For GaFe3 (P6_3/mmc), we look for the biaxial strain in the (0001) plane that brings the magnetocrystalline anisotropy per volume to -2.27 MJ/m³, allowing a deviation of 0.01 MJ/m³, and we do so by running PBEsol calculations in VASP 6.6.1. The only settings at which we can run the calculation are -1.5, 0, +1.5 and +3 %.

The search opens with a run at 0 %, which gives -2.17 MJ/m³. This is too high, and a single run does not tell us which way to move, so we make a second run at -1.5 %. It gives -1.87 MJ/m³. Since the last step took us away from the target, we try +1.5 %, on the opposite side, where the calculation gives -2.25 MJ/m³. Since the last step helped but did not reach the target, we go further, to +3 %, where the calculation gives -2.27 MJ/m³. The run at +3 % gives -2.27 MJ/m³, which meets the target, so we stop here after four runs.

The following table brings together the runs from the preceding discussion, arranged in the order in which they were done.

\begin{tabular}{lr}
\hline
strain (\%) & magnetic anisotropy per volume, positive for an easy axis (MJ/m³) \\
\hline
0 & -2.17 \\
-1.5 & -1.87 \\
1.5 & -2.25 \\
3 & -2.27 \\
\hline
\end{tabular}